Problem: at which share of Se replaced by Te does the volume per atom of Nb2W2Se3S5 (Pm) reach 21.87 Å³, within 0.10 Å³? Calculations with r2SCAN+D3(BJ) in VASP 6.6.1 answer this. The calculations are restricted to the settings 0, 33.3, 66.7 and 100 %.

The first run, at 33.3 %, gives 20.40 Å³. Too low, direction unknown. Second run at 66.7 %: 21.09 Å³. The value moved toward the target but did not reach it. Going further, to 100 %, gives 21.86 Å³. The result lies within the tolerance, and the search stops here, after three runs.